The target was a mean nearest-neighbour distance of 2.0244 Å, within 0.0300 Å. The candidates were 15 crystals of space group P1. I calculated one at a time, with LDA in SIESTA 5.4.2.

Here are the candidates with their known mean atomic masses:

| candidate | mean atomic mass (u) |
|---|---|
| Ta2SbAsO8 | 57.2 |
| AlGa6InO12 | 37.6 |
| Zn2Cd4Te5S | 104.2 |
| Al3Ga4As7 | 63.2 |
| TaNbMo2As8 | 88.8 |
| AlGa2In2As5 | 77.1 |
| Y2ScAl5N8 | 29.4 |
| Ta3Nb3P4N2 | 81.1 |
| V2SbAsO8 | 35.5 |
| SnPb2O4 | 85.3 |
| Al2CuAgTe4 | 92.0 |
| YSc2InN4 | 43.7 |
| YSc2GaN4 | 38.1 |
| AlGaIn2As2P2 | 67.3 |
| NbWMo2O8 | 49.7 |

Earlier results for crystals of space group P1 show that those with a higher mean atomic mass mostly have a larger mean nearest-neighbour distance. I used that to pick the next candidate.

1. AlGaIn2As2P2 came first, with a result of 2.4327 Å.
2. Too high. Next was Y2ScAl5N8, with a lower mean atomic mass of 29.4 u. The result was 2.0432 Å.

That matches 2.0244 Å within the tolerance. This is the one. It took two runs.